Crystals of space group Fm-3m that contain molybdenum: search by maximum atomic spin moment

The goal is to find, among 8 crystals of space group Fm-3m that contain molybdenum, one with a maximum atomic spin moment of 0.8 μB ± 0.1 μB. Each candidate is calculated with PBE in VASP.

Earlier calculations give the following values of density of states near the Fermi level for the candidates.

| candidate | DOS within 0.2 eV of the Fermi level (states/eV per atom) |
|---|---|
| Ti3Mo | 1.74 |
| Ag3Mo | 1.24 |
| CrMoSe6 | 1.01 |
| CrMoS6 | 0.88 |
| Ba2CoMoO6 | 0.47 |
| Ba2FeMoO6 | 0.21 |
| Cs2MoCl6 | 0.76 |
| CrMoTe6 | 1.32 |

For crystals of space group Fm-3m that contain molybdenum, earlier results link a higher density of states near the Fermi level to a smaller maximum atomic spin moment in most cases. This trend guides which candidate is tried next. First, Ba2CoMoO6 is calculated, giving a maximum atomic spin moment of 2.6 μB. The result is above the target. We move to a higher density of states near the Fermi level and try CrMoTe6 (1.32 states/eV per atom), which gives 2.6 μB. That is too high, so a crystal with a higher density of states near the Fermi level comes next: Ti3Mo, with a density of states near the Fermi level of 1.74 states/eV per atom. It gives 0.8 μB. This crystal matches the target of 0.8 μB, and the search ends after three runs.